Question: for which pressure is the volume per atom of HfNb4N5 (Immm) equal to 10.69 Å³, within 0.02 Å³? I settle it with calculations at the PBEsol level in VASP. I can only carry out calculations at 0, 5, 10 and 15 GPa and at no other setting.

The first run, at 10 GPa, gives 10.38 Å³.

0 GPa is the next setting I try, because the value is too low and pressure lowers the volume per atom. It yields 10.69 Å³.

That is close enough to the target of 10.69 Å³, and I stop.